## Tuning the volume per atom of Mn3Zn4Cu (Im-3m) by biaxial strain in the (111) plane

For Mn3Zn4Cu (Im-3m), the question was at which biaxial strain in the (111) plane its volume per atom would equal 13.39 Å³, to within 0.02 Å³. Runs with SevenNet-0 in SevenNet 0.13.0 were made to answer it. The calculations were restricted to the settings -3, -2, -1 and 0 %, and no other values were accessible.

At 0 %, the first run gave 13.68 Å³. The value so far was too high. Since stretching a crystal usually gives it more volume, the next run used -1 %, which gave 13.54 Å³. A linear estimate from the last two runs put the target at about -2.1 %, so the next run was made at the nearest available setting, -2 %. It gave 13.40 Å³. This met the target within the tolerance, which concluded the search.

For reference, the runs were gathered in the following table in chronological order.

| strain (%) | volume per atom (Å³) |
|---|---|
| 0 | 13.68 |
| -1 | 13.54 |
| -2 | 13.40 |